**Screening crystals of space group Immm to match a target density of states near the Fermi level**

In this example we had 11 crystals of space group Immm and wanted to find one with a density of states near the Fermi level of 0.683 states/eV per atom, within 0.040 states/eV per atom. We calculated the density of states near the Fermi level with r2SCAN in VASP 6.6.1, one candidate at a time. We did not relax the structures in this step. They had already been relaxed with PBE. To guide the search, we used the mean atomic mass, which was already known for all candidates. The table below gives it.

\begin{tabular}{lr}
\hline
candidate & mean atomic mass (u) \\
\hline
Mn2Fe3 & 55 \\
Pt2Os & 193 \\
Fe3Ni2 & 57 \\
Co2NiSi6 & 38 \\
Co2PdSi6 & 44 \\
Co2PtSi6 & 53 \\
ZrTa2C3 & 82 \\
VPt2 & 147 \\
ZrTi2N3 & 38 \\
Ni2Ru3 & 84 \\
Al2Ni & 38 \\
\hline
\end{tabular}

Among crystals of space group Immm, a higher mean atomic mass had mostly gone together with a higher density of states near the Fermi level in earlier results. This pattern helped us decide which candidate to try.

We started with ZrTi2N3. Its density of states near the Fermi level was 0.411 states/eV per atom. The last value was too low, so we looked for a higher mean atomic mass. With 82 u, ZrTa2C3 fit, and it gave 0.278 states/eV per atom. Here the rule of thumb failed: the result for ZrTa2C3 was further from the target than before. Other things besides the mean atomic mass played a part, so we went on. Since the value was too low, the next candidate needed a higher mean atomic mass. We took VPt2 (147 u), which gave 0.670 states/eV per atom. That was close enough, and we had found the crystal we were after.